At which biaxial strain in the (0001) plane does the volume per atom of W2Mo2SeS7 (P3m1) reach 17.49 Å³, within 0.02 Å³? Calculations with PBE+D3(BJ) in VASP answer this question. Calculations can only be run at -1.5, -1, -0.5 and 0 %.

The search begins at 0 %, which gives 17.63 Å³. It is known that stretching a crystal usually gives it more volume. As the current value is too high, the next setting is -0.5 %, and it gives 17.48 Å³. That is close enough to 17.49 Å³, so the search stops after two runs.